For Co11Rh (Pmm2), the pressure giving a density of 10.380 g/cm³ (within 0.050 g/cm³) is determined by PET-OMat-S calculations in UPET. Calculations are available only at 0, 5, 10, 15 and 20 GPa.

Starting at 0 GPa, the result is 9.341 g/cm³. As the value is too low and pressure raises the density, the next run uses 10 GPa. The result is 10.254 g/cm³. The direction was right, the step too short. A run further on, at 20 GPa, gives 10.545 g/cm³. A straight line through the last two runs reaches the target at about 14.3 GPa. The nearest available setting, 15 GPa, gives 10.409 g/cm³. The result meets the target of 10.380 g/cm³ within tolerance, so the search stops here, after four runs.